The question is at which biaxial strain in the (0001) plane the density of MoN (P6_3mc) reaches 9.133 g/cm³, within 0.020 g/cm³. Calculations with PBEsol in Quantum ESPRESSO answer it. Runs are available only at -0.8, 0, +0.8 and +1.6 %.

The search starts at 0 %. The result is 9.273 g/cm³. The last result was too high. The next setting was chosen on the side indicated by a known effect. That effect is that stretching a crystal usually lowers its density. With +1.6 %, the value is 9.070 g/cm³. A linear estimate from the last two runs puts the target near +1.10 %. The closest setting is +0.8 %, which gives 9.171 g/cm³. No setting meets the target of 9.133 g/cm³. The two neighbouring settings +0.8 % and +1.6 % give results on either side of it. Both miss the tolerance. The best available setting is +0.8 %, which gives 9.171 g/cm³. Linear interpolation puts the target near +1.10 %.